A search among crystals that contain zinc for a given band gap

Which of 8 crystals that contain zinc has a band gap of 1.989 eV, to within 0.020 eV? To answer this, candidates are calculated one after another with HSE06@PBE, using GPAW. The structures used here were relaxed beforehand with PBEsol.

The table below gives the known mean atomic mass for every candidate.

| candidate | mean atomic mass (u) |
|---|---|
| Zn2CdTe3 (P6_3mc) | 104 |
| ZnCd4Te5 (Cm) | 115 |
| ZnIn2Se4 (Ama2) | 87 |
| ZnSiP2 (I-42d) | 39 |
| ZnPbS2 (Cm) | 84 |
| Zn2CdO3 (P31m) | 49 |
| Zn6Te4SeS (C2) | 84 |
| Zn3CdSe3S (R3m) | 72 |

Earlier results for crystals that contain zinc show that those with a higher mean atomic mass mostly have a smaller band gap, and this guides the choice of candidates. The first candidate is ZnIn2Se4, whose band gap comes out as 1.631 eV. Since the value falls short of the target, the next candidate was chosen with a lower mean atomic mass. This is Zn2CdO3, at 49 u, and the result was 1.788 eV. Because the result is too low, a candidate with a lower mean atomic mass followed, namely ZnSiP2 with 39 u. The calculated value is 1.986 eV. The result matches the target of 1.989 eV, so this is the crystal that was looked for.